Using UPET 0.3.1 with PET-OMat-S+D3(BJ), I went through 13 crystals of space group Pm one at a time to find one with an estimated Vickers hardness of 11.3 GPa, within 0.3 GPa. The table lists the bulk modulus of each candidate, known from previous calculations.

\begin{tabular}{lr}
\hline
candidate & bulk modulus (GPa) \\
\hline
Si3Ge2SnN8 & 150.43 \\
AlInSbAs & 53.23 \\
Si5GeN8 & 226.81 \\
AlGaSbAs & 58.16 \\
AlGa3In4N8 & 148.02 \\
Al2GaInSb2As2 & 53.47 \\
AlGaInSb2As & 51.79 \\
AlIn3SbAsP2 & 56.82 \\
AlGaInSbAs2 & 56.98 \\
AlGaInSb3 & 47.56 \\
Al2AsP & 80.73 \\
Ga2B2Sb2AsP & 80.01 \\
Si4GeSnN8 & 183.75 \\
\hline
\end{tabular}

For crystals of space group Pm, previous results show the estimated Vickers hardness is mostly higher where the bulk modulus is higher. We use this to pick the next candidate. Starting with AlGaSbAs, the calculated estimated Vickers hardness is 4.8 GPa. Too low. Going to a higher bulk modulus, I picked Si3Ge2SnN8 (150.43 GPa), which gives 11.7 GPa. The last two results, joined by a straight line, point to a bulk modulus of about 145.08 GPa. Among the candidates left, AlGa3In4N8 is nearest, with 148.02 GPa, and gives 11.2 GPa. That is the one. Finished after three runs.